## Choice of strain along [1-100] under uniaxial stress for a target transverse strain in AlGa2AsP2 (P3m1)

The strain along [1-100] under uniaxial stress at which the transverse strain of AlGa2AsP2 (P3m1) equals 0.487 %, to within 0.050 %, is found by calculations in GPAW with PBE. Admissible settings: -2, -1, +1 and +2 %. No intermediate values can be computed.

The search begins at +2 %, where the value is -0.448 %. With the value too low, the next setting is chosen on the side indicated by physics: a crystal that is stretched in one direction usually shrinks across it. This gives -1 %, with the result 0.241 %. A straight line through the last two runs reaches the target at about -2.1 %. The nearest available setting is -2 %, which gives 0.487 %. This meets the target 0.487 % within the tolerance. The search ends, having taken three runs.